# What thickness of a hydrogen-capped film with (110) faces gives SnC (zinc blende) the electron affinity we want?

The question here is which thickness of a hydrogen-capped film with (110) faces brings the electron affinity of SnC (zinc blende) to 2.12 eV, within 0.02 eV. We answer it with HSE06@PBE calculations in GPAW. Before these calculations, the structures had been relaxed with PBE. Results can be obtained for 3.6, 5.4, 7.2 and 9 Å and nothing in between.

We start at 7.2 Å and get 2.15 eV.

That is too high, and a single run does not show which way to go, so the next run is at 5.4 Å. It gives 2.11 eV.

That is within the tolerance, so the search ends here after two runs.